This report tracks a search for the pressure that brings the density of LaFeO3 (cubic perovskite) to 7.051 g/cm³ within 0.010 g/cm³, using PBE in VASP. Only the settings 0, 2, 4 and 6 GPa are available for runs.

Run 1 at 0 GPa gives 6.961 g/cm³. It is known that pressure raises the density. With the value too low, the next setting is 2 GPa, and it gives 7.057 g/cm³. The target, 7.051 g/cm³, is met within tolerance. Search complete.